This search looks for a Young's modulus of 49 GPa, within 2 GPa, among 12 crystals that contain lithium. Each candidate is calculated in turn with MACE-MPA-0 in MACE. For each candidate, the volume per atom is known from previous calculations. These values are shown below.

```
candidate        structure  volume per atom (Å³)
LiSbO2                R-3m                 13.01
LiSbTe2               R-3m                 28.69
Li2AlInTe4             I-4                 31.96
KLi2Ta2Nb2AgO12         R3                 12.50
Li4HgP2               R-3m                 19.24
BaLi2MgAs2O8           P-3                 12.49
Li2LuMg            Heusler                 22.24
LiMgAuSn             F-43m                 18.70
KLiTi4O8             F-43m                 12.11
Li4GaIn2As            R-3m                 17.91
Li4Mg2SiSn            Cmm2                 17.64
CaLi2Si2O6             R-3                 13.78
```

In earlier results for crystals that contain lithium, a larger volume per atom usually accompanies a lower Young's modulus. Candidates are chosen with this in mind. The first candidate is KLi2Ta2Nb2AgO12. Its Young's modulus comes out as 86 GPa. This exceeds the target. The next candidate has a larger volume per atom. We choose Li2LuMg, with 22.24 Å³, which yields 39 GPa. Fitting a straight line to the last two results gives a volume per atom of about 20.17 Å³. Of the candidates left, Li4HgP2 lies closest with 19.24 Å³. The calculation returns 48 GPa. This lies within the tolerance, so this crystal is the one looked for.